The target is an effective hole mass of 1.357 mₑ, within 0.100 mₑ, among 9 crystals of four elements. We evaluate the candidates singly with PBE+D3 in VASP. The structures come from a prior relaxation with PBEsol.

The table below lists the band gap of every candidate from earlier calculations.

| candidate | band gap (eV) |
|---|---|
| MgZnHgTe3 (P3m1) | 0.416 |
| AlGaInN3 (P2_1) | 1.718 |
| ZnBe6CdO8 (Imm2) | 2.902 |
| Zn2CdHgS4 (Cm) | 0.943 |
| ZnCdSe2O6 (P2_1/c) | 3.397 |
| Li2CdSiO4 (C2/m) | 2.372 |
| AlIn4As3P2 (I-4m2) | 0.458 |
| Si2GeSnO8 (C2) | 3.451 |
| Zn3CdSe4O12 (P-1) | 3.481 |

Earlier work on crystals of four elements shows the effective hole mass mostly rising together with the band gap, so candidates with a larger band gap are expected to have a larger effective hole mass. The first candidate is Zn3CdSe4O12, and its effective hole mass comes out as 2.622 mₑ. Since the value lies above the target, we choose a smaller band gap and calculate Li2CdSiO4 (2.372 eV), which gives 1.305 mₑ. The search therefore ends with this crystal after two runs.